# Selecting among crystals of two elements by longitudinal speed of sound

Among 11 crystals of two elements, one is sought whose longitudinal speed of sound is 4.37 km/s, within 0.10 km/s. Each candidate is calculated in turn, using PBEsol in VASP 6.6.1. For each candidate, the mean nearest-neighbour distance is already known from earlier calculations. The following table gives these values.

```
candidate           mean nearest-neighbour distance (Å)
LaPd3 (Cu3Au type)                                 2.93
Si3Sn (Fmm2)                                       2.41
WN (wurtzite)                                      1.99
YB6 (Pm-3m)                                        1.82
InP (rock salt)                                    2.73
SnSe2 (Pbca)                                       2.59
GdZn (CsCl type)                                   3.06
NiGe (CsCl type)                                   2.54
HfN (wurtzite)                                     2.10
ZrOs (CsCl type)                                   2.81
Ga2Ru (Fddd)                                       2.55
```

Among crystals of two elements, the mean nearest-neighbour distance and the longitudinal speed of sound mostly move in opposite directions. So a larger mean nearest-neighbour distance points to a lower longitudinal speed of sound. This guides the next choice. WN is the first candidate. Its longitudinal speed of sound is 5.48 km/s. The result is too high. The next candidate is Si3Sn, with a larger mean nearest-neighbour distance of 2.41 Å. It gives 5.84 km/s. The result for Si3Sn goes the wrong way. The mean nearest-neighbour distance is therefore not the only factor. The search continues. Since the value exceeds the target, the next candidate should have a larger mean nearest-neighbour distance. I chose ZrOs (2.81 Å) and obtained 5.24 km/s. The value is too high. So the search moves to a larger mean nearest-neighbour distance. The next candidate is GdZn (3.06 Å), which gives 3.45 km/s. By a linear estimate, the target needs a mean nearest-neighbour distance of about 2.93 Å. Among the remaining crystals, LaPd3 is closest (2.93 Å). It gives 4.37 km/s. This crystal fits. Five runs were made in all.